## Searching point defects in crystals that contain tungsten for a chosen change in volume per atom

Task: pick out, from 16 point defects in crystals that contain tungsten, one with a change in volume per atom of 1.3 % (within 0.2 %). The change in volume per atom comes from MACE-MPA-0+D3(BJ) runs in MACE, one crystal per run. We start from known values. Earlier calculations give the distance to the site's neighbours listed here for each candidate.

| candidate | crystal structure | defect | mean distance to neighbours (Å) |
|---|---|---|---|
| W2Mo2Se5S3 | P3m1 | Fe-doped, cell of 36 atoms | 2.36 |
| W2TeSe3 | P3m1 | P-doped, cell of 24 atoms | 2.42 |
| WMoSe4 | P-3m1 | 16.7% Sb | 2.69 |
| WMoTeS3 | P3m1 | Sb-doped, −1.5% biaxial strain in the (0001) plane, cell of 24 atoms | 2.81 |
| W4TeS7 | P3m1 | 25% Bi | 2.69 |
| WMoTe2Se2 | P3m1 | Bi-doped, cell of 24 atoms | 2.88 |
| CaWO4 | I4_1/a | Ti-doped, cell of 24 atoms | 1.88 |
| W2SeS3 | C2/m | Bi-doped, cell of 24 atoms | 2.70 |
| WS2 | P6_3/mmc | 25% N, +3% biaxial strain in the (0001) plane | 2.07 |
| W3MoTe2Se6 | P3m1 | Cl-doped, cell of 48 atoms | 2.49 |
| WMo3S8 | Pmm2 | Se-doped, cell of 24 atoms | 2.52 |
| WSe2 | P6_3/mmc | Cl-doped, +4.5% biaxial strain in the (0001) plane, cell of 24 atoms | 2.48 |
| WMoSeS3 | P3m1 | 25% Bi | 2.98 |
| W3MoSe6S2 | P3m1 | 4.17% As | 2.54 |
| WTeSe | P-6m2 | Bi-doped, cell of 24 atoms | 2.98 |
| SrWO4 | I4_1/a | 12.5% N | 1.83 |

We use a rule from earlier results for point defects in crystals that contain tungsten. A larger distance to the site's neighbours usually comes with a larger change in volume per atom. This guides the choice.

We begin with W3MoSe6S2 with 4.17% As. It gives -0.1 %.

This is below the target. Next comes Sb-doped WMoTeS3, whose distance to the site's neighbours is larger: 2.81 Å. It gives 1.9 %.

The last two results, joined by a straight line, point to a distance to the site's neighbours of roughly 2.73 Å. Next: Bi-doped W2SeS3 (2.70 Å), result 4.1 %.

So Bi-doped W2SeS3 moved us away from the target. The rule of thumb fails here, and the distance to the site's neighbours is not the whole story. The search goes on. A smaller distance to the site's neighbours should bring the value down. So we try WMoSe4 with 16.7% Sb, at 2.69 Å. The result is 1.2 %.

That matches 1.3 %. The search ends after four runs.